Choice of the biaxial strain in the (001) plane for a given maximum atomic spin moment of FeNi2Ge (P4/mmm)

We search for the biaxial strain in the (001) plane that brings the maximum atomic spin moment of FeNi2Ge (P4/mmm) to 2.101 μB ± 0.010 μB. All runs use LDA in SIESTA 5.4.2. All structures had first been relaxed using PBEsol. Calculations can be done at -2, -1, 0, +1 and +2 % only.

A first calculation at 0 % yields 2.027 μB.

The value is too low, and the direction is not yet known. A run at -1 % gives 1.972 μB.

Drawing a straight line through the last two results gives about +1.3 %. At +1 %, the nearest setting, the result is 2.080 μB.

The direction was right, the step too short. We continue to +2 % and get 2.131 μB.

Between +1 % and +2 % there is no further setting to try. Their results enclose 2.101 μB, yet neither is within the tolerance. The closer one is +1 %, at 2.080 μB. A linear estimate places the target near +1.4 %.